## Determination of the pressure required for a target volume per atom in TiNiSi4 (Amm2)

The aim was to identify the pressure at which TiNiSi4 (Amm2) has a volume per atom of 12.48 Å³, within 0.04 Å³. To this end, PBEsol calculations were carried out with VASP. Only the settings 0, 2.5, 5 and 7.5 GPa could be sampled in the calculations.

A first run at 0 GPa gave 13.07 Å³. The value obtained so far was too high. Since pressure lowers the volume per atom, the search moved to 5 GPa, which gave 12.61 Å³. Linear estimation from the last two runs gives approximately 6.4 GPa. The calculation was therefore performed at 7.5 GPa, the nearest setting available, and gave 12.41 Å³. The target of 12.48 Å³ falls between the results obtained with 5 GPa and 7.5 GPa, which are neighbouring settings, yet neither result lies within the tolerance. The nearer value, 12.41 Å³, corresponds to 7.5 GPa. An estimate of approximately 6.6 GPa is obtained by linear interpolation.

The runs described above are summarized below in chronological order.

| pressure (GPa) | volume per atom (Å³) |
|---|---|
| 0 | 13.07 |
| 5 | 12.61 |
| 7.5 | 12.41 |